The question is which of 15 crystals of space group Cm that contain oxygen has a band gap of 4.2 eV, within 0.1 eV. The band gap is calculated for one candidate at a time with LDA in Quantum ESPRESSO. The structures used here are those obtained earlier by relaxation with r2SCAN.

The following table lists the candidates together with the mean atomic mass of each, already known.

| candidate | mean atomic mass (u) |
|---|---|
| TiVW2O8 | 50 |
| ZrHfTi2O8 | 41 |
| Hf5SN5O | 84 |
| ZrSi4Ge2SnO16 | 30 |
| ScAl2InO6 | 31 |
| HfTi3O8 | 38 |
| ZrHfNb2O8 | 49 |
| Si2Sn2SO7 | 36 |
| W3MoO12 | 52 |
| TaNbAl2O8 | 38 |
| HfTi2VO8 | 38 |
| Hf3VO8 | 60 |
| ScGaIn2O6 | 44 |
| TiRuW2O8 | 54 |
| ScAl3O6 | 22 |

In earlier results for crystals of space group Cm that contain oxygen, the mean atomic mass and the band gap mostly move in opposite directions, a higher mean atomic mass corresponding to a smaller band gap. This trend directs the search.

ZrSi4Ge2SnO16 is calculated first and gives 2.6 eV. Too low a result calls for a lower mean atomic mass. The candidate ScAl3O6, at 22 u, gives 4.2 eV. The search ends with ScAl3O6, which gives 4.2 eV and thus meets the target of 4.2 eV.